Which of these 14 crystals that contain bromine has a formation energy of -1.0115 eV/atom? We accept anything within 0.0700 eV/atom and check candidates one by one with PET-OMat-S calculations in UPET. Earlier calculations give us the volume per atom of every candidate, as listed here:

| candidate | volume per atom (Å³) |
|---|---|
| KBr (rock salt) | 37.834 |
| Cs2ZnPbBr6 (P4/mmm) | 37.763 |
| CuAuBr2 (P3m1) | 26.248 |
| Y2CdP2Br2 (R3m) | 30.003 |
| Ni2AsBr (P-4m2) | 18.733 |
| Rb3KSe2Br12 (P-4m2) | 35.467 |
| CuAgBr2 (R3m) | 26.779 |
| Ca2I3Br (C2/m) | 40.692 |
| ZnTl2Br4 (P2_1) | 36.613 |
| Na3LiBrCl3 (R3m) | 29.103 |
| RbNbBr3 (P6_3/mmc) | 31.937 |
| CsSnI2Br (P4/mmm) | 46.932 |
| Rb3BrCl2 (P-3m1) | 33.845 |
| Rb2CaSnBr6 (P4/mmm) | 39.375 |

Among crystals that contain bromine, earlier results show that a larger volume per atom mostly comes with a lower formation energy. This guides which candidate we try next.

Our first choice is CuAgBr2, and we get -0.3916 eV/atom. The result exceeds the target. The next choice, Rb3KSe2Br12, has a larger volume per atom of 35.467 Å³ and gives -1.0611 eV/atom. This is the one, so we stop the search here.